**Search of crystals that contain germanium for a crystal of given band gap**

Using PBE+D3 in CP2K, I calculate the band gap of one candidate at a time, looking among 12 crystals that contain germanium for a value of 3.58 eV within 0.20 eV. The crystal structures were relaxed beforehand with PBE.

Each candidate's mean atomic mass is known in advance. The table gives it.

```
candidate  structure  mean atomic mass (u)
SiGeO4          P2_1                    27
GeO2            Pbcn                    35
CeCuAgGe2      I-4m2                    91
Si3GeO8           C2                    24
GeSn3O8           P3                    46
GeSnS2O2        Cmmm                    48
CsGeBr3          R3m                    89
Ge2SiN4        I-42d                    33
Si2GeC        Pmc2_1                    35
In2Ge2O7        C2/m                    44
Si5GeN8          I-4                    23
GePbS2O2        Cmmm                    63
```

Within crystals that contain germanium, earlier results link a higher mean atomic mass to a smaller band gap in most cases. I let this steer the search.

Starting with GePbS2O2, I obtain 0.00 eV. Below the target, so the next candidate should have a lower mean atomic mass. Si5GeN8, at 23 u, gives 3.57 eV. This crystal fits the requirement. Search complete.